We seek, among 13 crystals that contain tellurium, a crystal whose effective hole mass is 0.882 mₑ to within 0.030 mₑ. Each candidate is calculated in turn using PBEsol in VASP. Earlier calculations give the following values of minimum direct gap for the candidates.

| candidate | structure | minimum direct gap (eV) |
|---|---|---|
| Tl2TeO3 | C2/m | 2.317 |
| Ge3Te2S | Cm | 0.437 |
| ZnPbTe2 | R3m | 1.421 |
| Mg3Te2Se | C2/m | 0.558 |
| Na3CaYTe4 | P-43m | 2.453 |
| KScTe2 | R-3m | 1.226 |
| MgCd3Te4 | P-43m | 1.051 |
| Mg2Cd2TeS3 | P3m1 | 0.333 |
| Zn2CdTe3 | Cmc2_1 | 1.027 |
| MgCd2HgTe4 | Cm | 0.644 |
| NaYbTe2 | R-3m | 2.251 |
| Mg6CdTe4Se3 | R3m | 1.178 |
| ZnCdTe2 | P-4m2 | 0.827 |

Earlier results for crystals that contain tellurium show that those with a larger minimum direct gap mostly have a larger effective hole mass. This guides the choice of the next candidate.

The first run concerns Mg3Te2Se and gives 0.301 mₑ.

This is too low, so a crystal with a larger minimum direct gap is tried next: NaYbTe2, whose minimum direct gap is 2.251 eV. It gives 0.287 mₑ.

NaYbTe2 does not follow the expected trend, and its result lies further from the target. Factors other than the minimum direct gap play a part. We continue. To bring the value up toward the target, we try a larger minimum direct gap. Na3CaYTe4, at 2.453 eV, gives 0.879 mₑ.

The condition is satisfied, and the search is complete after three runs.